Take Ba2CdS3 (Pnma). We change its shear strain between [100] and [001] until the minimum direct gap is 3.72 eV, within 0.01 eV. The calculations are GLLB-SC, done in GPAW 26.7.0. One point on the geometry. The structures come from an earlier relaxation with r2SCAN. Nothing between the listed points is computed. The available settings are 0, +1.8, +3.6 and +5.4 %.

We start at 0 %. The result is 3.87 eV. With the extreme setting yielding an excessive value in the first run, the remaining candidates all lie on a single side. The subsequent calculation at +1.8 % returns 3.84 eV. Still short of the target, though moving the right way. At +3.6 % we get 3.78 eV. A linear estimate from the last two points puts the target near +5.4 %. We run at +5.4 %, the closest available setting. That gives 3.72 eV. That is close enough to the target. The search took four runs.